**Setting the biaxial strain in the (10-10) plane to reach a wanted phonon-limited hole mobility at 300 K normal to the strained plane for Al4C3 (R-3m)**

Here is a search problem. For Al4C3 (R-3m), at which biaxial strain in the (10-10) plane does the phonon-limited hole mobility at 300 K normal to the strained plane come to 15.5 cm²/(V s) within 0.7 cm²/(V s)? The runs use r2SCAN in VASP. The mobility also draws on other calculations: HSE06 bands from VASP, and GGA electron–phonon couplings from Quantum ESPRESSO. Only the settings -3, -2, -1 and 0 % are open to us, so we work with these.

As a starting point we take 0 %, which gives 29.8 cm²/(V s). We began at one end of the range and got a value above the target. The search can only continue in one direction now. Trying -1 % gives 17.8 cm²/(V s). The direction was right, so we continue further, to -2 %. The result is 16.0 cm²/(V s). That meets the target: at -2 %, the value is 16.0 cm²/(V s), which is close enough to 15.5 cm²/(V s). The search took three runs.